# How to tune the strain normal to the plane of InN (wurtzite) through the biaxial strain in the (11-20) plane

Here we search for the biaxial strain in the (11-20) plane that gives InN (wurtzite) a strain normal to the plane of −0.465 %, to within 0.090 %. The calculations are done with SevenNet-l3i5+D3(BJ), using SevenNet 0.13.0. Only the following settings are open to us for calculations: -1, -0.5, +0.5 and +1 %. Any answer must come from one of these.

The first run, at −0.5 %, gives 0.479 %. At this point the result is too high. Here a basic fact helps us: a crystal that is stretched in a plane usually gets thinner across it. Following it, we choose +0.5 % for the next run and obtain −0.467 %. Because this is within the tolerance, the search is finished after two runs.